**The band gap of GaAlN2 (P3m1) as a function of biaxial strain in the (0001) plane, with a search for a target value**

Here I determine, with PBEsol calculations in Quantum ESPRESSO, the biaxial strain in the (0001) plane at which GaAlN2 (P3m1) has a band gap of 2.4 eV within 0.1 eV. I can give results for 0, +1, +2 and +3 % only, since these are the settings at which runs are possible.

The run at 0 % comes first and gives 2.8 eV. At the extreme setting used first, the computed value is too high. The remaining settings lie on a single side, and +1 % is taken next. It gives 2.7 eV. That moved in the right direction but fell short, so the next run is at +2 %, further on, with 2.6 eV. Still short of the target, though on the right track, I continue to +3 % and obtain 2.4 eV. This is within the tolerance, so I stopped after four runs.